## Selecting one of the crystals of three elements by its mean nearest-neighbour distance

The question is which of 12 crystals of three elements has a mean nearest-neighbour distance of 1.841 Å, within 0.030 Å. The mean nearest-neighbour distance was calculated for one candidate at a time, with PBEsol in VASP. The candidates and their known mean atomic masses are as follows.

```
candidate  structure  mean atomic mass (u)
Ta4CN3          Fmm2                 97.23
Cu2SiS3       Cmc2_1                 41.89
Ga2BP3          Imm2                 40.53
LaY3As4        Pm-3m                 88.16
ReWO6          Fm-3m                 58.26
CuIrMo2         Pmm2                111.92
CaGeO3          R-3c                 32.14
Pd2SeS3           Pc                 64.67
BaSr3O4        Pm-3m                 58.02
NbGa2W5        P-4m2                143.94
BeHg3O4        I-42m                 84.35
CoNiCu            Cm                 60.39
```

Among crystals of three elements, a higher mean atomic mass has generally gone together with a larger mean nearest-neighbour distance in earlier results. The selection here is guided accordingly.

Starting with CuIrMo2, the result is 2.679 Å.

That is too high, so the next candidate should have a lower mean atomic mass: Ga2BP3, at 40.53 u. It gave 2.104 Å.

Since the result is above the target, I chose a crystal with a lower mean atomic mass, namely CaGeO3 (32.14 u), which gave 1.834 Å.

This crystal is therefore the one that was sought.